The volume per atom of Mg3Ag13 (P4mm) depends on the biaxial strain in the (001) plane. Target: 16.51 Å³, tolerance 0.02 Å³. Each run is a PBEsol calculation in VASP 6.6.1. The run grid is fixed at -3, -2, -1 and 0 %. Points between these settings cannot be run.

Start at 0 %. Result: 16.84 Å³. The value so far is too high. Since stretching a crystal usually gives it more volume, the next setting is −1 %. It gives 16.70 Å³. The last two points, joined by a straight line, hit the target near −2.4 %. Next run: −2 %. Result: 16.59 Å³. A straight line through the last two runs reaches the target at about −2.7 %. The nearest available setting is −3 %. It gives 16.50 Å³. This is within the tolerance. The search ends after four runs.